To find which of 12 crystals of space group C2/m that contain oxygen reaches a density of 7.50 g/cm³ within 0.20 g/cm³, the candidates are calculated one by one with SevenNet-l3i5 in SevenNet. The mean atomic mass is already known for every candidate and is listed below.

```
candidate   mean atomic mass (u)
Zn2Cd5O7                    57.5
Mg2ZnO3                     27.0
YGa3Cu4O8                   42.5
TiIr3O8                     62.7
Li4NbCu3O8                  27.5
KCu7O4                      45.7
CdSnO3                      55.8
Ca2HfTeO6                   48.2
Bi4PIO4                    105.8
Ca2SnTeO6                   42.2
Ca2ZrTiO6                   31.5
Sr4NbAsO8                   46.2
```

For crystals of space group C2/m that contain oxygen, earlier results indicate that a higher mean atomic mass usually comes with a higher density. The search uses this as a guide.

For Ca2ZrTiO6, the first candidate, the density comes out as 4.18 g/cm³. Since the value is too low, a crystal with a higher mean atomic mass is chosen next. This is TiIr3O8, with 62.7 u, and it gives 9.49 g/cm³. Linear estimation from the last two results gives a mean atomic mass of about 51.0 u. Of the remaining crystals, Ca2HfTeO6, at 48.2 u, lies nearest, and it yields 5.86 g/cm³. Drawing a straight line through the last two results places the target near a mean atomic mass of 54.8 u. The closest remaining candidate is CdSnO3, with 55.8 u, which yields 6.48 g/cm³. Too low a result points to a higher mean atomic mass, and Zn2Cd5O7, at 57.5 u, is calculated next, yielding 7.51 g/cm³. With this result inside the tolerance, the search among crystals ends after five runs.